## Setting pressure to reach a chosen mean nearest-neighbour distance in FeNi (P4/mmm)

For FeNi (P4/mmm), the question is which pressure yields a mean nearest-neighbour distance of 2.447 Å, within 0.003 Å. The answer is sought through PBEsol calculations performed with VASP 6.6.1. The runs were restricted to 0, 5, 10 and 15 GPa, and no other settings can be evaluated.

The run at 0 GPa returns 2.467 Å. At this stage the result is too high. It is known that pressure usually brings the atoms closer together. The search therefore moves to 10 GPa, where the value is 2.427 Å.

A straight line through the last two runs reaches the target at about 5.0 GPa. The nearest available setting, 5 GPa, gives 2.446 Å. The value is sufficiently close to the target of 2.447 Å, and the search is complete after three runs.

The complete record of runs, in the order in which they were made, is as follows.

```json
[
  {"pressure (GPa)": 0, "mean nearest-neighbour distance (Å)": 2.467},
  {"pressure (GPa)": 10, "mean nearest-neighbour distance (Å)": 2.427},
  {"pressure (GPa)": 5, "mean nearest-neighbour distance (Å)": 2.446}
]
```